# Strain along [001] under uniaxial stress required for a given volume per atom of ZrTa2Nb3N6 (Cm)

This memo describes a search for the strain along [001] under uniaxial stress at which ZrTa2Nb3N6 (Cm) has a volume per atom of 10.59 Å³, with a tolerance of 0.01 Å³. The calculations use PBEsol in the unnamed plane-wave code. Only the following settings can be evaluated: -1.5, -0.75, 0, +0.75 and +1.5 %.

At 0 %, the initial run gives 10.63 Å³. The value so far is too high. Since stretching a crystal usually gives it more volume, the next run uses -1.5 %, which gives 10.56 Å³.

The linear estimate based on the last two runs is approximately -0.86 %. The closest setting that can be used is -0.75 %, and it yields 10.59 Å³. This is within the tolerance of the target, and the search ends.